We want the strain along [100] under uniaxial stress at which Al2SbP (P-4m2) has a transverse strain of −0.52 %, with a tolerance of 0.05 %. Each run is a PBEsol calculation in GPAW. The available settings are -2, -1, +1 and +2 %. Values between them cannot be run.

At −1 %, the first run gives 0.26 %. At this point the result is too high. It is known that a crystal that is stretched in one direction usually shrinks across it. Applying this, the next setting is +2 %, and the run gives −0.53 %. The value is close enough to the target of −0.52 %, so no further run is needed. Interpolated between the runs, the setting that gives exactly −0.52 % is about +1.96 %.